Search among crystals of four elements for a target band gap

PBE0 calculations in VASP are run one candidate at a time to find which of 12 crystals of four elements has a band gap of 4.70 eV, within 0.20 eV. Structures used here come from an earlier relaxation with PBE+D3(BJ). The table lists the mean atomic mass of each candidate, which is already known.

| candidate | structure | mean atomic mass (u) |
|---|---|---|
| BiSbTe2Se | R3m | 133.0 |
| SbI3ClF7 | P1 | 55.9 |
| WMoSe2S2 | P-6m2 | 83.6 |
| Ga8Te2Se3S3 | P3m1 | 71.6 |
| Ga3InTeSe3 | P3m1 | 86.1 |
| InBiTeSe2 | R3m | 121.9 |
| Mg2ZnCdCl8 | P-1 | 42.5 |
| Sb4Se3SI4 | Pm | 105.3 |
| Al8Te2Se3S3 | P3m1 | 50.3 |
| Mg2ZrGeO6 | Pmm2 | 30.8 |
| ScSbTeSe2 | R3m | 90.5 |
| GaTlTeSe | P3m1 | 120.2 |

Earlier results for crystals of four elements show that those with a higher mean atomic mass mostly have a smaller band gap, and this guides the choice. The first candidate is Ga3InTeSe3, with a band gap of 1.80 eV. Too low. Next comes Mg2ZrGeO6, whose mean atomic mass is lower at 30.8 u, and it gives 4.61 eV. This matches the target of 4.70 eV within the tolerance, and after two runs the crystal sought has been found.